The aim is to find the share of As replaced by Sb that brings the lattice parameter b of AlInAsP (Pmm2) to 12.89 Å, with a tolerance of 0.03 Å. Runs were done with PBE in the unnamed code. It should be kept in mind that calculations are possible at 0, 33.3, 66.7 and 100 % and at no other settings.

The first run, at 33.3 %, gives 12.70 Å. This is too low, and from one run the direction to go is not known, so a second run is made at 66.7 %. It gives 12.91 Å. The target of 12.89 Å is thus met within tolerance, and the search stops here. Interpolating between the runs, a value of exactly 12.89 Å is estimated at about 63.5 %.